The strain along [110] under uniaxial stress that gives Li3Sb (Fm-3m) a chosen minimum direct gap

At which strain along [110] under uniaxial stress does the minimum direct gap of Li3Sb (Fm-3m) reach 2.631 eV? A deviation of 0.002 eV is allowed. The runs use PBEsol+D3 in SIESTA. The settings at which a calculation may be performed are restricted to -1.6, -0.8, 0, +0.8 and +1.6 %.

At 0 %, the first run yields 2.615 eV. The result falls short of the target. A second run is needed to find the direction. At +0.8 % the value is 2.555 eV. That step was in the wrong direction. So -0.8 %, on the other side, is next. It gives 2.630 eV. The target is met within the tolerance. That ends the search after three runs.